At which biaxial strain in the (001) plane does Ba2TiTaO6 (P4/mmm) have a mean nearest-neighbour distance of 2.194 Å, within 0.001 Å? The calculations below, done with MACE-MPA-0 in MACE 0.3.16, answer this. We can only run the calculations at -1, 0, +1 and +2 %.

I started at +2 %, which gives 2.202 Å. The value so far is too high. Since stretching a crystal usually moves its atoms apart, the next run was +1 %, which gave 2.194 Å. This lies within the tolerance of the target, which ends the search.